## Tuning the band gap of Al2Ga2SbAs3 (Fmm2) by pressure

For Al2Ga2SbAs3 (Fmm2), we look for the pressure that gives a band gap of 1.234 eV within 0.008 eV, using GLLB-SC calculations in GPAW. A relaxation with PBEsol precedes these calculations and fixes the structures. We restrict the calculations to the settings 0, 1, 2, 3 and 4 GPa, since the setup admits no others.

The first run, at 3 GPa, gives 1.299 eV.
Too high. A single run gives no direction, so we add a run at 2 GPa, which yields 1.259 eV.
A straight line through the last two runs reaches the target at about 1.4 GPa. The nearest available setting is 1 GPa, and it gives 1.217 eV.
Between the adjacent settings 1 GPa and 2 GPa the result passes the target of 1.234 eV, but neither value is close enough. The best available is 1 GPa, which gives 1.217 eV. A linear estimate puts the target at about 1.4 GPa.